### Finding the strain along [010] under uniaxial stress at which WMoO6 (P2_1/m) reaches a given band gap

We seek the strain along [010] under uniaxial stress at which WMoO6 (P2_1/m) has a band gap of 1.103 eV. A deviation of 0.020 eV is accepted. The band gap is calculated with PBE, using CP2K. The geometries were not relaxed with the same method. They had been relaxed with rev-vdW-DF2 in advance. The choice of setting is limited. A run can be made at -2.4, -1.6, -0.8 and 0 % only.

We begin at -0.8 %. The result is 1.143 eV. The value is too high, but one run gives no direction. A further run at -1.6 % is needed. It yields 1.263 eV. The last step went the wrong way. The next run is at 0 %, on the other side. It gives 1.048 eV. Neither -0.8 % nor 0 % gives a result within the tolerance, although the target of 1.103 eV lies between them. No other setting lies in between. The closest result is 1.143 eV, from -0.8 %. A straight line between the two points meets the target near -0.46 %.

The runs described so far are gathered in the table below, in their original order.

| strain (%) | band gap (eV) |
|---|---|
| -0.8 | 1.143 |
| -1.6 | 1.263 |
| 0 | 1.048 |